The goal was to identify which of 15 crystals of space group Pmmn has a formation energy of -1.93 eV/atom to within 0.08 eV/atom. For this purpose, the formation energy was calculated with PBEsol in Quantum ESPRESSO, one candidate after another. Values of the mean nearest-neighbour distance for all candidates are available from earlier calculations and are listed below.

```
candidate  mean nearest-neighbour distance (Å)
CuPt                                     2.556
Ag3Sn                                    2.912
CaZnS2                                   2.553
Zr2CN                                    2.290
NiAg5Sn2                                 2.804
CaZnO2                                   2.164
Nb2CN                                    2.182
HfTa3Si4                                 2.596
BaSrO4                                   1.860
InBi                                     3.111
CoCu                                     2.423
ZrHfN2                                   2.251
Co3Ag                                    2.447
ScInN2                                   2.237
HfTi3Si4                                 2.601
```

For crystals of space group Pmmn, a larger mean nearest-neighbour distance has mostly been found alongside a higher formation energy in earlier results, which informed the order in which candidates were examined.

The first candidate, Nb2CN, gives a formation energy of -0.94 eV/atom.

The value exceeds the target, and we therefore selected BaSrO4, whose mean nearest-neighbour distance of 1.860 Å is smaller. Its calculation gives -1.97 eV/atom.

This candidate is accordingly the crystal in question, which brought the search to an end.